The question here is at which strain along [001] under uniaxial stress the band gap of Bi2SeO2 (I4/mmm) reaches 0.35 eV, within 0.01 eV. I answer it with calculations using PBEsol in Elk. For reference, the settings that can be run are -4.5, -3, -1.5 and 0 %. Values in between cannot be computed directly.

The run at 0 % comes out at 0.44 eV. The starting point was the extreme setting, and the value it produced was too high. Because no setting lies further out, the remaining candidates are all on one side. Running −1.5 % gives 0.40 eV.

A linear estimate from the last two points puts the target near −3.4 %. I run at −3 %, the closest setting, and get 0.34 eV. That is close enough to the target of 0.35 eV, and the search stops after three runs.